### Finding the biaxial strain in the (0001) plane at which Si (P6_3/mmc) reaches a target mean nearest-neighbour distance

To find the biaxial strain in the (0001) plane that brings the mean nearest-neighbour distance of Si (P6_3/mmc) to 2.323 Å (tolerance 0.002 Å), we ran a series of PBEsol calculations in ABINIT. Within this study, runs can be made at -2.25, -1.5, -0.75 and 0 % and at no other setting.

At 0 %, the initial calculation yields 2.347 Å.

At this stage the result was too high. It is known that stretching a crystal usually moves its atoms apart, so -1.5 % was chosen next, giving 2.324 Å.

This meets the target: at -1.5 %, the value is 2.324 Å, after two runs in total.